Adjusting the biaxial strain in the (001) plane to reach a required product of resistivity and mean free path of TiAl (P4/mmm)

For TiAl (P4/mmm), the biaxial strain in the (001) plane is sought at which the product of resistivity and mean free path comes to 8.26 ×10⁻¹⁶ Ω m² (within 0.03 ×10⁻¹⁶ Ω m²). Calculations with PBEsol in VASP were used for this. Only a fixed set of settings can be used for the runs, namely -1.5, 0, +1.5 and +3 %.

Starting at 0 %, the result is 8.62 ×10⁻¹⁶ Ω m². The value is above the target. Since a single run does not show which way to go, a second one was made at +3 %, giving 8.82 ×10⁻¹⁶ Ω m². As the last step moved away from the target, a run at -1.5 % on the opposite side was made. It yields 8.24 ×10⁻¹⁶ Ω m². The target of 8.26 ×10⁻¹⁶ Ω m² is thus met within tolerance, and the search stops here.